The aim is to find, among 15 crystals of space group I4/m, one whose elastic constant C12 equals 107.39 GPa within 6.00 GPa. Candidates are calculated one at a time with SevenNet-0, using SevenNet. Values of mean nearest-neighbour distance for all candidates, known from earlier calculations, are collected in the table below.

```
candidate  mean nearest-neighbour distance (Å)
Ni2Pt12Ru                                 2.71
FeNi2Pt12                                 2.71
CrNi4                                     2.48
Zr4HfS10                                  2.70
TaAg4                                     2.89
Cd4HgO5                                   2.36
Zr4HfSe10                                 2.84
HfTi4N4                                   2.08
TaPt4                                     2.80
Sr2LiRuO6                                 2.06
Na4RuO4                                   2.09
Na4PtO4                                   2.12
Ni2CuPt12                                 2.70
Na4TaO4                                   2.11
Sr2CuTeO6                                 2.10
```

For crystals of space group I4/m, earlier results indicate that the elastic constant C12 is mostly higher where the mean nearest-neighbour distance is larger. This trend guides the search. Ni2Pt12Ru is calculated first and gives an elastic constant C12 of 176.75 GPa. Being above the target, the result calls for a smaller mean nearest-neighbour distance. The next candidate, Cd4HgO5 at 2.36 Å, gives 102.75 GPa. This crystal meets the target, and no further candidates are examined.